Strain along [111] under uniaxial stress as a control on the Fermi velocity of TiN (rock salt)

We ask at which strain along [111] under uniaxial stress the Fermi velocity of TiN (rock salt) reaches 7.17 ×10⁵ m/s, within 0.01 ×10⁵ m/s, and answer this with PBEsol calculations in VASP 6.6.1. No settings other than -0.8, 0, +0.8 and +1.6 % were considered in the runs.

We begin at -0.8 %, where the calculation yields 7.28 ×10⁵ m/s. With the extreme setting already giving too high a value, the search can only proceed in one direction. The next run therefore uses +0.8 %, and the value it gives is 7.22 ×10⁵ m/s. From a linear estimate based on the last two runs, the target should lie near +2.13 %. A run at the nearest available setting, +1.6 %, gives 7.17 ×10⁵ m/s. That result is close enough to the target, so no further runs are needed. In total the search took three runs.